Search among crystals that contain silicon for a target minimum direct gap

Among 12 crystals that contain silicon, the search looks for a minimum direct gap of 3.315 eV, allowing 0.200 eV. Each candidate is calculated separately with revPBE in GPAW. Previous calculations provide the following mean nearest-neighbour distance for the candidates.

```
candidate	structure	mean nearest-neighbour distance (Å)
SiC	P6_3mc	1.905
SiO2	rutile	1.788
SiGePb2C4	P3m1	2.039
ZnSiN2	R3m	1.802
TiSiO4	Cmmm	1.855
HfSiO4	F-43m	1.700
Si3Ge	Imm2	2.395
Si3Ge	P-4m2	2.401
SiGeO4	Cmmm	1.838
Si11Ge	P-4m2	2.387
Si5Ge6Sn	P-4m2	2.470
Si6GeSn	R3m	2.436
```

For crystals that contain silicon, earlier results link a larger mean nearest-neighbour distance to a smaller minimum direct gap in most cases. Candidates are chosen with this in mind.

For Si11Ge, the first candidate, the minimum direct gap is 0.723 eV. The value is too low. The candidate SiC has a smaller mean nearest-neighbour distance, 1.905 Å, and its result is 3.340 eV. With this result inside the tolerance, the crystal is identified and the search is complete after two runs.